### Screening of films with (11-20) faces by ionisation energy

Calculations with rSCAN in VASP 6.6.1 were made, one candidate at a time, to find which of 10 films with (11-20) faces had an ionisation energy of 5.902 eV within 0.060 eV. Relaxation of the structures had been done with r2SCAN, ahead of the calculations listed here.

The table below lists the band gap of each candidate, taken from earlier calculations.

```json
[
  {"candidate": "Ca2BrN(11-20)", "crystal structure": "R-3m", "film": "7.3 Å", "band gap (eV)": 1.49},
  {"candidate": "Al4GaSb2As3(11-20)", "crystal structure": "R3m", "film": "8.3 Å", "band gap (eV)": 1.18},
  {"candidate": "ScAlN2(11-20)", "crystal structure": "R3m", "film": "8.2 Å", "band gap (eV)": 2.18},
  {"candidate": "GaAlN2(11-20)", "crystal structure": "P3m1", "film": "4.7 Å", "band gap (eV)": 1.93},
  {"candidate": "GaInP2(11-20)", "crystal structure": "R3m", "film": "10.0 Å", "band gap (eV)": 1.32},
  {"candidate": "Al3AsPN(11-20)", "crystal structure": "P3m1", "film": "7.3 Å", "band gap (eV)": 1.68},
  {"candidate": "Mg3Se2S(11-20)", "crystal structure": "P3m1", "film": "4.1 Å", "band gap (eV)": 3.30},
  {"candidate": "YTeCl(11-20)", "crystal structure": "P6_3mc", "film": "8.5 Å", "band gap (eV)": 2.13},
  {"candidate": "SnPb4Te5(11-20)", "crystal structure": "R-3m", "film": "9.1 Å", "band gap (eV)": 1.00},
  {"candidate": "NaYS2(11-20)", "crystal structure": "R-3m", "film": "3.9 Å", "band gap (eV)": 3.53}
]
```

Among films with (11-20) faces, earlier results had shown that the ionisation energy was mostly higher where the band gap was larger. The candidates were picked with this in mind.

ScAlN2(11-20) came first and gave an ionisation energy of 4.358 eV. Being too low, the result pointed to a larger band gap. NaYS2(11-20) (3.53 eV) was calculated next and gave 5.909 eV. This crystal met the target within the tolerance, so the search ended here.